Finding the biaxial strain in the (0001) plane that gives AlGaPN (P3m1) the strain normal to the plane we want

We want the biaxial strain in the (0001) plane at which the strain normal to the plane of AlGaPN (P3m1) reaches 1.0 %, within 0.1 %, and we find it with PBE calculations in GPAW 26.7.0. The settings we can actually compute are -2, -1, +1 and +2 %, and that is the full list.

We begin with +1 %, which gives -0.5 %. Right now we are too low. Here the physics helps: a crystal that is stretched in a plane usually gets thinner across it. That points us to -1 %, which gives 0.5 %. A straight line through our last two results says about -2.0 %. We pick -2 %, the setting nearest to it, and get 1.0 %. Close enough: the result sits within the tolerance, so the search ends here.